Tuning the volume per atom of RuH3 (R-3c) by pressure

Search for the pressure that brings the volume per atom of RuH3 (R-3c) to 5.21 Å³, within 0.06 Å³. The values are calculated with PBE in VASP 6.6.1. Runs can be made only at 0, 4, 8 and 12 GPa. Settings in between cannot be run.

At 0 GPa, the first run gives 6.48 Å³. Because pressure lowers the volume per atom and the current value is too high, the next setting to try is 8 GPa. This yields 5.93 Å³.

The last step went the right way but not far enough. The next run is at 12 GPa, further on. It gives 5.21 Å³. This lies within the tolerance. The search ends.